Searching among crystals that contain selenium for a chosen minimum direct gap

Here the search runs over 12 crystals that contain selenium: the aim is a minimum direct gap of 1.32 eV, within 0.10 eV, and each candidate is calculated on its own with revPBE+D3(BJ) in CP2K 2026.2.

Here are the candidates alongside their mean nearest-neighbour distance, as found in earlier calculations.

```
candidate,structure,mean nearest-neighbour distance (Å)
CaSeO4,F-43m,1.9116
Cd2HgSe2S,I-4m2,2.5957
CdSe,zinc blende,2.6408
Al2SeS,P-6m2,2.3682
CdPbTeSe,P3m1,2.8013
Cd2SeS,P3m1,2.5676
BaSeO4,F-43m,1.9346
Zn2Cd3SeS4,R3m,2.4410
Cd2TeSe,R3m,2.6846
Zn4CdSe4S,Imm2,2.4320
NaBiSe2,R-3m,2.9453
Sn2SeS3,Pmc2_1,2.6093
```

Among crystals that contain selenium, a larger mean nearest-neighbour distance has usually gone together with a smaller minimum direct gap. That pattern steers the search. The first candidate is Cd2TeSe, with a minimum direct gap of 0.32 eV. The last result is too low. Going to a smaller mean nearest-neighbour distance means Zn4CdSe4S, with 2.4320 Å, and its result is 1.25 eV. With that result, the search has found its crystal, after two runs.